Candidate search for a specified transverse speed of sound among crystals of four elements

Among 12 crystals of four elements, a crystal with a transverse speed of sound of 1.75 km/s, within 0.10 km/s, was sought. Candidates were calculated one after another using PET-OMat-S in UPET. For each candidate, the mean atomic mass was known beforehand:

| candidate | mean atomic mass (u) |
|---|---|
| Ni3Pt3SiGe2 (Pm) | 104 |
| ZrInFeAu (P4mm) | 115 |
| Rb2Pt3Se2S2 (Fmm2) | 109 |
| AlIn4AsN4 (Imm2) | 62 |
| Zr2NbWC4 (C2/m) | 63 |
| Si4GeSn2C5 (Cm) | 40 |
| HfSi5SnC5 (P3m1) | 41 |
| ZrCo6Si4Ge2 (P3m1) | 54 |
| LaEuV2O8 (I-4m2) | 43 |
| NaLaPI (P4/mmm) | 80 |
| In3Ni6CuAu2 (Pmm2) | 96 |
| Hf4Ti3IrSi8 (Pm) | 80 |

For crystals of four elements, earlier results indicated that transverse speed of sound mostly fell as mean atomic mass rose, with a higher mean atomic mass giving a lower transverse speed of sound. Candidates were chosen accordingly. The search began with HfSi5SnC5, whose transverse speed of sound came out as 4.83 km/s. To bring the value down toward the target, Rb2Pt3Se2S2 was taken next for its higher mean atomic mass of 109 u. The result was 0.82 km/s. A straight line through the last two results gave about 93 u for the mean atomic mass at the target. The candidate left closest to this was In3Ni6CuAu2, at 96 u, and it gave 2.02 km/s. A straight line through the last two results put the target at a mean atomic mass of about 99 u. Of the remaining candidates, Ni3Pt3SiGe2 came nearest, with 104 u, and it gave 1.80 km/s. With a result within the tolerance around the target of 1.75 km/s, this crystal was taken as the match after four runs.